We determine the share of Cd replaced by Zn for which the formation energy of Cd8TeSe3S4 (Pm) equals -0.5619 eV/atom within 0.0060 eV/atom, and we do so by running PET-OMAD-S calculations in UPET 0.3.1. Our runs are limited to the settings 0, 12.5, 50, 87.5 and 100 %.

The first run, at 87.5 %, gives -0.6604 eV/atom. Because the result is too low and one run gives no direction, we add a run at 100 %, which yields -0.6886 eV/atom. The last two runs suggest, by a straight line, that the target lies at about 44 %. We therefore run at 50 %, the closest available choice, and get -0.6086 eV/atom.

We fit a straight line to the last two runs and find the target at roughly 21 %. Running at 12.5 %, the nearest available setting, gives -0.5780 eV/atom. The last step goes in the right direction but not far enough, so we move on to 0 %. This gives -0.5587 eV/atom. This lies within the tolerance of the target, so the search ends after five runs. An interpolation between the runs gives about 2.1 % as the setting for exactly -0.5619 eV/atom.

To keep track of the steps, the table below sets out every run in the order in which it happens.

\begin{tabular}{lr}
\hline
share replaced (\%) & formation energy (eV/atom) \\
\hline
87.5 & -0.6604 \\
100 & -0.6886 \\
50 & -0.6086 \\
12.5 & -0.5780 \\
0 & -0.5587 \\
\hline
\end{tabular}